The question was which of 11 films with (010) faces had an ionisation energy of 4.71 eV, within 0.08 eV. We calculated the ionisation energy one candidate at a time, with PBEsol in GPAW. The geometries came from an earlier relaxation with PBE.

Earlier calculations had already given us the band gap of all the candidates. They are listed here.

| candidate | crystal structure | film | band gap (eV) |
|---|---|---|---|
| GaIn2SbAs2(010) | Imm2 | 19.6 Å | 0.201 |
| AlGa2InP4(010) | Cm | 9.9 Å | 1.471 |
| Zn3Te2S(010) | Cm | 12.6 Å | 1.373 |
| NaCuO2(010) | C2/m | 8.3 Å | 0.513 |
| TeO2(010) | P2_12_12_1 | 7.7 Å | 2.853 |
| CuSbSe2(010) | Pnma | 4.0 Å | 0.257 |
| TiGeO4(010) | Cmmm | 6.5 Å | 1.634 |
| AlGa2As2P(010) | Imm2 | 6.0 Å | 0.286 |
| Zr2WO6(010) | – | 8 Å, W at the surface | 1.326 |
| HfSnO4(010) | P2_1/m | 5.2 Å | 1.553 |
| ScGaN2(010) | Pmmn | 9.0 Å | 1.523 |

Among films with (010) faces, earlier results showed a larger band gap mostly going with a higher ionisation energy, and that guided which candidate we picked.

First up was ScGaN2(010). Its ionisation energy was 4.27 eV. To bring the value up, the next pick had a larger band gap. It was TiGeO4(010), whose band gap was 1.634 eV, and the result was 7.88 eV. It was too high, so we went for a crystal with a smaller band gap. That was HfSnO4(010), at 1.553 eV, and it came out at 6.20 eV. So this is where the search ended. From the results so far and the rule we followed, the crystal we wanted should have had a band gap between 1.523 eV and 1.553 eV, but none of the untried candidates fell in that range. The closest we got was ScGaN2(010), at 4.27 eV, and that was after three runs.